## Locating the target Fermi velocity in a screen of crystals of space group P4/mmm

This report tracks a search among 10 crystals of space group P4/mmm for a Fermi velocity of 4.6 ×10⁵ m/s within 0.1 ×10⁵ m/s, using PBE in CP2K, one candidate per run. All calculations use structures relaxed with r2SCAN. The mean atomic mass is available for all candidates:

```
candidate,mean atomic mass (u)
TaNbC2,74
ZrTaGe2,104
HfGa2Ag,106
Al2CuIr,77
Ga2CuIr,99
ZrTaSi2,82
TiTaRu2,108
ZrTaB2,73
ZrTaC2,74
In2CuIr,121
```

For crystals of space group P4/mmm, earlier results link a higher mean atomic mass mostly to a lower Fermi velocity. The next candidate is chosen accordingly.

The first calculation, for ZrTaC2, gives 7.6 ×10⁵ m/s. This is too high, so next is a crystal with a higher mean atomic mass: ZrTaGe2, with 104 u. It gives 4.6 ×10⁵ m/s. This is the crystal that was looked for, and the search ends.